The question for this entry: at which biaxial strain in the (0001) plane does the maximum zone-centre phonon frequency without LO shift of GaInSeS (P-3m1) reach 293 cm⁻¹, within 2 cm⁻¹? We answer it with PET-MAD-S 1.6+D3(BJ) calculations in UPET 0.3.1. Runs are possible only at 0, +1.2, +2.4 and +3.6 %.

Starting point: 0 %, which gives 317 cm⁻¹. Because the first run already used an extreme setting and its value was too high, the search can only move in one direction. We tried +2.4 % next, which gives 298 cm⁻¹. Going further in the same direction, we run at +3.6 % and obtain 290 cm⁻¹. The search ends without a match. The target of 293 cm⁻¹ lies between the results for +2.4 % and +3.6 %, which are neighbouring settings, but neither result is within the tolerance. The closer one is +3.6 %, with 290 cm⁻¹. A straight line between the two results reaches the target at about +3.1 %.